The minimum direct gap of crystals of three elements and the search for a target value

To find the crystal among 11 crystals of three elements whose minimum direct gap is 1.98 eV, within 0.20 eV, the candidates were calculated one by one with VASP at the G0W0@PBE level. The crystal structures used here had already been relaxed with PBEsol before these calculations were carried out. For each candidate, the mean atomic mass is already known, as shown in the table below.

```
candidate     structure  mean atomic mass (u)
RbTlO2             R-3m                 80.46
MgTiO3             P4mm                 24.03
BaMgS2             R-3m                 56.44
HfTiO4             Cmmm                 48.39
YAlN2              P3m1                 35.98
ScBiO3         P6_3/mmc                 60.39
NaYSe2             R-3m                 67.46
HfNiPb     half-Heusler                148.13
GaInO3         P6_3/mmc                 46.51
YScO3               R32                 36.37
BeSO4               I-4                 17.51
```

Since earlier results for crystals of three elements show that a higher mean atomic mass generally comes with a smaller minimum direct gap, this was used as a guide in the search. I started with HfTiO4, and its minimum direct gap comes out as 3.90 eV. This is too high, so the next candidate should have a higher mean atomic mass: RbTlO2, with a mean atomic mass of 80.46 u, which gives 1.94 eV. This meets the target of 1.98 eV within the tolerance, so the search ends with this crystal after two runs.